Finding the pressure at which NiSi2 (fluorite) reaches a given density

In this example, the pressure is sought at which the density of NiSi2 (fluorite) reaches 4.825 g/cm³, within 0.007 g/cm³. The question is answered by calculations with PBEsol in CP2K 2026.2. The choice of settings is limited, since a run can be set up only at 0, 1.5, 3 and 4.5 GPa.

At 3 GPa, the first run gives 4.918 g/cm³.

So far the result is too high. It is known that pressure raises the density. Accordingly, 0 GPa is tried next, and 4.829 g/cm³ is obtained.

The difference from the target, 4.825 g/cm³, is now within the tolerance, so the search can be ended.